Using MACE 0.3.16 and MACE-MPA-0, we look for the biaxial strain in the (110) plane at which the calculated in-plane stress of Na2MnCoAs2 (P-4m2) equals -1.3 GPa, allowing a deviation of 0.1 GPa. The calculations in this exercise can only be run at the following settings: -1.6, -0.8, +0.8 and +1.6 %.

At +1.6 %, where we start, the calculation gives 0.9 GPa.

Our current result is too high, and we know that more stretching needs more tensile stress. This tells us which side of the range to search, and the next run, with -0.8 %, gives -0.6 GPa.

If we draw a straight line through the two most recent results, it meets the target near -1.92 %. We therefore run at -1.6 %, the closest setting we can use, and get -1.3 GPa.

That is close enough to the target of -1.3 GPa, and the search stops after three runs.

For reference, all of these runs are collected in the following table in the order they were made.

```
strain (%)  in-plane stress (GPa)
1.6                           0.9
-0.8                         -0.6
-1.6                         -1.3
```